This example searches 11 crystals of space group Imm2 for a minimum optical phonon frequency of 63 cm⁻¹, within 6 cm⁻¹. Using VASP 6.6.1 with PBE, we calculate the candidates one by one. The following table shows the volume per atom of the candidates, as found in earlier calculations.

| candidate | volume per atom (Å³) |
|---|---|
| Ga3Sb2As | 27.849 |
| TaNbTeC | 16.591 |
| MgZnCdO3 | 13.720 |
| AlGa2N3 | 11.383 |
| Ga3In2P5 | 22.961 |
| Nb2CS | 13.547 |
| Zn4HgTeSe4 | 26.096 |
| Mg3ZnO4 | 11.457 |
| Zn3Cd2TeSe4 | 27.128 |
| B5P3N2 | 9.262 |
| GaIn2N3 | 14.543 |

For crystals of space group Imm2, a larger volume per atom has mostly gone together with a lower minimum optical phonon frequency in earlier results. We use this to decide which candidate to try.

The search starts with Zn3Cd2TeSe4, which gives 32 cm⁻¹. Below the target: a smaller volume per atom is needed, and Ga3In2P5, at 22.961 Å³, gives 59 cm⁻¹. This crystal therefore meets the target, and the search stops after two runs.